### Finding the biaxial strain in the (001) plane that gives BeTe (zinc blende) a wanted bulk modulus

At which biaxial strain in the (001) plane does the bulk modulus of BeTe (zinc blende) reach 63.55 GPa, within 0.50 GPa? We answer this with PBEsol calculations in Quantum ESPRESSO. Keep in mind that runs can be done at -1.6, -0.8, 0, +0.8 and +1.6 % and nowhere in between.

The search begins at 0 %, which gives 61.10 GPa. We are too low, and a single run says nothing about the direction. So we also run at +0.8 %, which gives 58.81 GPa. A linear estimate from the last two runs points to about −0.86 %, so we run at −0.8 %, the closest setting, and get 63.51 GPa. That is close enough to the target of 63.55 GPa, and we are done after three runs.